Search among crystals that contain boron for a target mean nearest-neighbour distance

Our aim was to identify, among 16 crystals that contain boron, a crystal with a mean nearest-neighbour distance of 2.20 Å to within 0.03 Å. Each candidate's mean nearest-neighbour distance was calculated in turn with PET-OMat-S in UPET.

The following table lists the candidates together with their mean atomic mass, known in advance.

```
candidate	mean atomic mass (u)
MnCoB2 (Pmn2_1)	34
B2SbP (R3m)	44
ZrCo3B2 (P6/mmm)	48
MgAlB4 (Immm)	16
Ti4BS2N (P-3m1)	35
GaB3Sb4 (Pmm2)	74
In3BAs2P2 (Pm)	71
YPd2B2C (I4/mmm)	56
Al3GaB2As5P (Cm)	48
MnFe3B4 (Pm)	33
In3BSbP3 (P3m1)	71
YCo4B (P6/mmm)	56
AlBN2 (P-4m2)	16
CeB6 (Pm-3m)	29
Mn2AlB2 (Cmmm)	32
Nb2B2SO7 (Cm)	29
```

Within crystals that contain boron, earlier results show the mean atomic mass and the mean nearest-neighbour distance rising together for the most part, with a higher mean atomic mass mostly meaning a larger mean nearest-neighbour distance, and this informed the order of the search.

We began with MgAlB4 and obtained a mean nearest-neighbour distance of 1.98 Å. This is too low, so we turned next to a crystal with a higher mean atomic mass, namely Mn2AlB2, whose mean atomic mass is 32 u. It gave 2.00 Å. As that fell short of the target, ZrCo3B2 followed, a crystal with a higher mean atomic mass (48 u), and it gave 2.19 Å. This is the crystal that was sought, so the search ended here after three runs.